The search looked for a minimum direct gap of 1.12 eV, within 0.05 eV, among 11 crystals of space group Cm. Each candidate was calculated in turn in the unnamed code at the PBEsol level.

Earlier calculations had given the mean nearest-neighbour distance for each candidate, listed in the table below.

```
candidate    mean nearest-neighbour distance (Å)
CaInAgSe3                                  2.619
TaVMoO8                                    1.788
Zn5Se2S3                                   2.341
AlBAs2                                     2.173
Zn5Cd5Te8S2                                2.599
Al3In5As4P4                                2.473
AlGa2In3P6                                 2.405
AlGaIn2As3P                                2.453
Ge6Te2Se3S                                 2.652
Ga4SbP3                                    2.381
Sc2SiGeO7                                  1.752
```

In earlier results for crystals of space group Cm, those with a larger mean nearest-neighbour distance tended to have a smaller minimum direct gap. Candidates were chosen with this in mind.

First, Al3In5As4P4 was taken, giving a minimum direct gap of 0.64 eV. The result was too low, so a crystal with a smaller mean nearest-neighbour distance was taken next: Zn5Se2S3, whose mean nearest-neighbour distance is 2.341 Å. It gave 1.62 eV. Taking a linear estimate through the two latest results, the target corresponded to a mean nearest-neighbour distance of about 2.408 Å. AlGa2In3P6 came nearest with 2.405 Å and gave 1.10 eV. The crystal therefore met the requirement, and the search stopped here.